## Searching crystals that contain zirconium for a target effective hole mass

We look among 11 crystals that contain zirconium for an effective hole mass of 1.07 mₑ within 0.03 mₑ, calculating one candidate after another with PBEsol in FLEUR.

Each candidate's band gap, taken from earlier calculations, is listed below.

```
candidate     structure  band gap (eV)
ZrPdGe     half-Heusler            0.7
ZrPdSn     half-Heusler            0.5
ZrHf2SnO8         I-42m            3.6
BaZrAl2O6           R32            3.1
ZrSn3C4           P-43m            1.7
ZrSn3S8            R-3m            0.6
ZrTiPb2O6         Fm-3m            2.3
Zr2SN2            P-3m1            0.5
ZrSi3C4            P3m1            0.5
ZrGeO4             R-3m            1.7
ZrHfPb2O6          I4/m            2.1
```

The choice is guided by earlier results for crystals that contain zirconium: a larger band gap mostly means a larger effective hole mass.

The first run, for ZrPdSn, gives 0.58 mₑ.

Too low, hence ZrHfPb2O6, with band gap 2.1 eV, which is larger. It gives 0.73 mₑ.

The result is too low. BaZrAl2O6, with the larger band gap of 3.1 eV, follows and gives 1.06 mₑ.

So this crystal is the one sought.